Task: find the share of As replaced by Sb that brings the entropy at 298 K of InAs (zinc blende) to 39.1 J/(K·mol of atoms). The result may deviate by 0.3 J/(K·mol of atoms). We compute with PBEsol in VASP 6.6.1. The available settings are 0, 25, 50, 75 and 100 %. No others can be used.

The search begins at 75 %. This gives 43.3 J/(K·mol of atoms).

Too high. A single run cannot show the direction. The next run is at 100 %. It yields 44.4 J/(K·mol of atoms).

This moved away from the target. We turn around and try 25 %. The value is 40.6 J/(K·mol of atoms).

This moved toward the target but did not reach it. The next setting is 0 %, beyond the last. It yields 39.2 J/(K·mol of atoms).

This matches the target of 39.1 J/(K·mol of atoms) within the tolerance. The search ends after four runs.

Below is the complete list of runs, in the order in which they were done.

\begin{tabular}{lr}
\hline
share replaced (\%) & entropy at 298 K (J/(K·mol of atoms)) \\
\hline
75 & 43.3 \\
100 & 44.4 \\
25 & 40.6 \\
0 & 39.2 \\
\hline
\end{tabular}